Matching a target minimum direct gap within crystals that contain aluminium

Our aim is a crystal with a minimum direct gap of 2.994 eV, within 0.100 eV, among 9 crystals that contain aluminium. We calculate candidates one after the other with r2SCAN in the unnamed code. Before these calculations, PBE relaxes all crystal structures. We already know the mean atomic mass of all candidates, as the following table shows.

```
candidate	structure	mean atomic mass (u)
AlInP2	R3m	50.9
Lu4NbAlO10	Cc	61.2
Al2Ga3InN6	P-4m2	38.5
Sc3Al2N5	C2/m	25.9
ScAlIn2N4	Cm	44.7
InAlSb2	R3m	96.3
AlBN2	P3m1	16.5
Al2S3	P6_1	30.0
Al2Ga3SbAs4	Imm2	68.5
```

The choice follows a trend from earlier results for crystals that contain aluminium: where the mean atomic mass is higher, the minimum direct gap is mostly smaller.

We start with Al2Ga3SbAs4, which gives 0.800 eV. The last value lies below the target, so the next candidate needs a lower mean atomic mass. We choose Al2S3 (30.0 u), which gives 3.729 eV. By linear estimate from the last two results, the target lies near a mean atomic mass of 39.7 u. The closest remaining candidate, Al2Ga3InN6 at 38.5 u, gives 1.747 eV. With three runs complete, we find no crystal that meets the goal of 2.994 eV. The data and the guiding rule call for a mean atomic mass from 30.0 u to 38.5 u, and no untried candidate lies in that window. The closest we get is 3.729 eV, for Al2S3.